Searching crystals that contain nitrogen for a given band gap

The question is which of 8 crystals that contain nitrogen has a band gap of 4.6 eV, within 0.2 eV. I calculated the band gap with PBE in the unnamed plane-wave code, one candidate at a time.

These are the shortest interatomic distance values from earlier calculations, one per candidate:

| candidate | structure | shortest distance (Å) |
|---|---|---|
| AlN | P4_2/mnm | 1.878 |
| SbN | rock salt | 2.491 |
| LaN | rock salt | 2.655 |
| VN | rock salt | 2.059 |
| InN | zinc blende | 2.186 |
| GaN | P4_2/mnm | 1.938 |
| BN | zinc blende | 1.569 |
| AlN | wurtzite | 1.902 |

The earlier results for crystals that contain nitrogen point to a trend: a larger shortest interatomic distance mostly goes along with a smaller band gap. That's what guides the choice here.

AlN (P4_2/mnm) comes first, at 3.7 eV. Since the result is below the target, I picked a crystal with a smaller shortest interatomic distance, BN with 1.569 Å, and got 4.5 eV. This one meets the target of 4.6 eV, so the search ends here after two runs.